## Selecting a crystal from the crystals of three elements by its net spin moment per atom

Calculations with Quantum ESPRESSO at the LDA level were carried out candidate by candidate to find which of 13 crystals of three elements has a net spin moment per atom of 1.161 μB within 0.080 μB. The geometries were taken from earlier relaxations performed with PBEsol. Table entries below give the density of states near the Fermi level of each candidate as known from earlier calculations.

```
candidate           DOS within 0.2 eV of the Fermi level (states/eV per atom)
NbVO4 (I-4m2)                                                           0.614
Fe3Co2Ni (P4/mmm)                                                       1.091
MnCoB2 (Pmn2_1)                                                         0.572
Co2NiPt (P4/mmm)                                                        1.077
VMnAs2 (P-3m1)                                                          0.840
Nb2Co3Pt3 (P-4m2)                                                       0.624
CoHgO2 (R3m)                                                            0.685
Mn4Se3S (P-43m)                                                         0.690
Sr2VO4 (I4/mmm)                                                         0.337
MnFeNi2 (Pmmm)                                                          1.352
LaTiO3 (P3m1)                                                           0.639
Mn3Cu5Ag2 (P4/mmm)                                                      0.659
CrBe2Co (Heusler)                                                       0.982
```

Among crystals of three elements, a higher density of states near the Fermi level has mostly gone with a larger net spin moment per atom in earlier results, and the choice of candidates is guided by this.

We began with CoHgO2, whose net spin moment per atom comes out as 0.111 μB. Being too low, this led us to a candidate with a higher density of states near the Fermi level, namely Co2NiPt (1.077 states/eV per atom), for which the calculation gives 1.161 μB. This matches the target of 1.161 μB within the tolerance, so this crystal is the one in question.